I search 8 crystals of space group Pmm2 that contain phosphorus for a density of 3.2 g/cm³ ± 0.1 g/cm³, calculating one candidate after another with PET-OMat-S in UPET. For guidance, here is the mean atomic mass of each candidate, known beforehand.

```
candidate     mean atomic mass (u)
Al8As7P                       48.2
Al4SbAsP2                     45.8
Ga2In2SbP3                    73.0
GaTlAsP                       95.0
AlIn3P4                       61.9
Al2In2SbAs2P                  73.3
In2B2AsP3                     52.4
ZnIn2SnP4                     67.2
```

Guide for the choice: in earlier results for crystals of space group Pmm2 that contain phosphorus, crystals with a higher mean atomic mass have mostly had a higher density.

1. I start with ZnIn2SnP4, which gives 4.5 g/cm³.
2. The result is above the target. Next is Al4SbAsP2, whose mean atomic mass is lower at 45.8 u. It gives 3.2 g/cm³.

This crystal fits the requirement. Search complete.